Search among crystals that contain strontium for a target longitudinal speed of sound

Among 13 crystals that contain strontium, a longitudinal speed of sound of 4.333 km/s, within 0.100 km/s, is sought. Each candidate is calculated in turn with PET-MAD-S 1.6 in UPET. The mean nearest-neighbour distance of each candidate, known from earlier calculations, is listed below.

| candidate | mean nearest-neighbour distance (Å) |
|---|---|
| Sr2Pb2Bi2AsCl3 (Cm) | 2.961 |
| SrHfBiSb (R3m) | 3.052 |
| SrLaAuSi3 (Amm2) | 2.675 |
| SrMoGeO6 (P312) | 1.970 |
| Sr4H3F5 (P-43m) | 2.506 |
| CsRbSr2Cl6 (Amm2) | 2.987 |
| NaSr2AsI2 (P-6m2) | 3.186 |
| SrLa (WC type) | 3.884 |
| SrSeO3 (P2_1/m) | 1.886 |
| SrGa2 (P6/mmm) | 2.801 |
| SrAl2GaSi (P-3m1) | 2.689 |
| SrHfB2C2 (P-3m1) | 2.023 |
| Sr4AlIn3Sn4 (P3m1) | 3.038 |

The choice is guided by earlier results for crystals that contain strontium: a larger mean nearest-neighbour distance usually comes with a lower longitudinal speed of sound.

For SrLaAuSi3, the first candidate, the longitudinal speed of sound is 4.453 km/s. Too high. Next is a crystal with a larger mean nearest-neighbour distance: SrGa2, at 2.801 Å. It gives 4.328 km/s. The result is within the tolerance. This crystal is the one sought, found after two runs.